### Searching among crystals of space group Cmmm that contain tin for a crystal with a set volume per atom

Using PBE in VASP, I calculate the volume per atom of 11 crystals of space group Cmmm that contain tin one at a time until one reaches 25.4 Å³ within 0.8 Å³. I start from the known mean atomic mass of the candidates, listed here.

| candidate | mean atomic mass (u) |
|---|---|
| SiSn4 | 100.58 |
| Zr3SnO8 | 43.36 |
| TiSn2Te4 | 113.67 |
| Sn2TeO3 | 68.84 |
| SnTe2 | 124.64 |
| Sn3PbS4 | 86.45 |
| HfSnO4 | 60.20 |
| Si3Sn4 | 79.87 |
| AlSn4 | 100.36 |
| Sn2TeO2 | 79.40 |
| Sr2SnO3 | 56.99 |

In earlier results for crystals of space group Cmmm that contain tin, the volume per atom was mostly larger when the mean atomic mass was higher. This guides the search.

1. The search begins with TiSn2Te4. Its volume per atom is 34.0 Å³.
2. That is too high, so I take a crystal with a lower mean atomic mass next: Sn3PbS4, whose mean atomic mass is 86.45 u. It gives 25.6 Å³.

That matches the target of 25.4 Å³ within the tolerance, and I stop after two runs.